## Comparing crystals of space group P4/mmm against a target Debye temperature

This brief searches 11 crystals of space group P4/mmm for one whose Debye temperature is 843 K, to within 10 K. Each candidate is calculated in turn with PBEsol, using the unnamed code. Earlier calculations give the mean nearest-neighbour distance for every candidate, as shown in the table.

\begin{tabular}{lr}
\hline
candidate & mean nearest-neighbour distance (Å) \\
\hline
Al3Co2Ag & 2.50 \\
Ti3NbN4 & 2.09 \\
NbCo2Rh & 2.60 \\
HfTiAsC & 2.38 \\
Ta3Co2Cu & 2.65 \\
NbCu6Mo & 2.53 \\
TiIr2W & 2.73 \\
NaLaTi2O6 & 2.08 \\
HfZn2Ga & 2.78 \\
Ti5Ru3 & 2.62 \\
Ti3TaCu2 & 2.69 \\
\hline
\end{tabular}

Within crystals of space group P4/mmm, those with a larger mean nearest-neighbour distance have mostly shown a lower Debye temperature in earlier results, and this guides the search. The first candidate is Al3Co2Ag, and its Debye temperature comes out as 455 K. Since the value is too low, we turn to Ti3NbN4, with a smaller mean nearest-neighbour distance of 2.09 Å. The result is 842 K. The result is close enough to 843 K, so this crystal is the one the search was looking for.